Which of 13 crystals that contain sulfur has a minimum direct gap of 1.748 eV, within 0.070 eV? We answer this by calculating the minimum direct gap of one candidate after another with PW91 in FLEUR MaX-R8.1. Prior to these calculations, the structures were relaxed with PBE.

Below, each candidate is listed with its known mean atomic mass.

| candidate | structure | mean atomic mass (u) |
|---|---|---|
| CaCdSeS | Pmm2 | 66 |
| ZnS | P6_3mc | 49 |
| Pb2TeS | Pm | 144 |
| ZnS | zinc blende | 49 |
| Cd2TeS | P-4m2 | 96 |
| Ge2TeS | Pm | 76 |
| Mg2ZnS3 | P3m1 | 35 |
| CdS | rock salt | 72 |
| Cd3HgSeS3 | P3m1 | 89 |
| KNbSO2 | P4mm | 39 |
| ZnCdSeS | P3m1 | 72 |
| Pb2TeS | P4/mmm | 144 |
| Pb2TeS | P-4m2 | 144 |

For crystals that contain sulfur, earlier results indicate that the minimum direct gap is mostly smaller where the mean atomic mass is higher. This trend guides the search.

1. For ZnCdSeS, the first candidate, the minimum direct gap comes out as 0.572 eV.
2. This is below the target, so a crystal with a lower mean atomic mass is next: Mg2ZnS3, with 35 u. It gives 2.511 eV.
3. To lower the result, we select CaCdSeS, with a higher mean atomic mass of 66 u. Its value is 1.750 eV.

CaCdSeS meets the target with 1.750 eV, after three runs.